Our target is a density of 10.4 g/cm³, with a tolerance of 0.2 g/cm³, somewhere among 16 crystals of space group P4mm that contain germanium. We calculate the candidates one by one with PBEsol in VASP.

To guide the choice, here is the mean atomic mass of every candidate, known before the search.

| candidate | mean atomic mass (u) |
|---|---|
| IrRuSiGe | 99 |
| GeSnTeS | 88 |
| W2Si3Ge | 87 |
| TaVSi3Ge | 65 |
| VSiGe | 51 |
| Ta2Si3Ge | 86 |
| Hf2V2SiGe | 93 |
| W3MoSi5Ge3 | 84 |
| TaSiGe | 94 |
| Ti2Mo2SiGe | 65 |
| CoIr3Si2Ge2 | 105 |
| MoSiGe | 66 |
| LiLaAg4Ge4 | 87 |
| CoNiSiGe | 55 |
| PdPtSiGe | 101 |
| Ni2Ru2SiGe | 70 |

For crystals of space group P4mm that contain germanium, earlier results suggest that the density is mostly higher when the mean atomic mass is higher. The choice of candidates follows this trend.

1. We start with LiLaAg4Ge4, which gives 7.2 g/cm³.
2. Too low, so we choose a higher mean atomic mass. The next candidate is CoIr3Si2Ge2 (105 u), which gives 12.6 g/cm³.
3. Drawing a straight line through the last two results, we expect the target near a mean atomic mass of 98 u. The closest remaining candidate is IrRuSiGe at 99 u, which gives 12.2 g/cm³.
4. Since the value is too high, we pick GeSnTeS, whose mean atomic mass is lower at 88 u. The calculation gives 5.6 g/cm³.
5. From a straight line through the last two points, the target should lie near a mean atomic mass of 96 u. Among the remaining candidates, TaSiGe (94 u) is closest, and it yields 10.3 g/cm³.

With 10.3 g/cm³, TaSiGe meets the target. In total we needed five runs.